# Progress report: strain along [010] under uniaxial stress and the mean nearest-neighbour distance of HfTiO4 (Cm)

This part concerns HfTiO4 (Cm). Using PET-OMat-S calculations in UPET, I search for the strain along [010] under uniaxial stress at which its mean nearest-neighbour distance is 1.9209 Å, give or take 0.0006 Å. My runs are restricted to -2, -1, 0, +1 and +2 %.

I started at 0 %, which gives 1.9189 Å.

The value so far was too low. Since stretching a crystal usually moves its atoms apart, I moved to +1 %, on the side this points to, and obtained 1.9209 Å.

This result lies within the tolerance, and I ended the search at this point.